The biaxial strain in the (110) plane that brings CuRh2Se4 (spinel) to a chosen strain normal to the plane

At what biaxial strain in the (110) plane does the strain normal to the plane of CuRh2Se4 (spinel) reach 1.31 %, within 0.10 %? Calculations with PBEsol in VASP 6.6.1 answer the question. The calculations could be run only at -1, -0.5, +0.5 and +1 %.

The search begins at +0.5 %, which gives -0.68 %.

So far the value is too low. Physics tells us that a crystal that is stretched in a plane usually gets thinner across it. That points the search toward -1 %. The run there gives 1.33 %.

This meets the target closely enough, and the search ends.